# Which biaxial strain in the (001) plane gives BiSbO4 (C2/c) the maximum zone-centre phonon frequency without LO shift I want

This page records a search for the biaxial strain in the (001) plane that brings the maximum zone-centre phonon frequency without LO shift of BiSbO4 (C2/c) to 734.57 cm⁻¹ (tolerance 2.00 cm⁻¹), using PBEsol in VASP. The only settings available for runs are -1, 0, +1 and +2 %.

First run: 0 %, result 744.64 cm⁻¹. That is too high, and one run does not show which way to go, so I tried +2 %. It gives 724.68 cm⁻¹. A straight line through the last two runs reaches the target at about +1.0 %. The nearest setting available is +1 %, which gives 734.33 cm⁻¹. This meets the target of 734.57 cm⁻¹ within the tolerance, and I stopped after three runs.

Here are all the runs described above, in the order I made them.

| strain (%) | max. phonon at Γ, no LO shift (cm⁻¹) |
|---|---|
| 0 | 744.64 |
| 2 | 724.68 |
| 1 | 734.33 |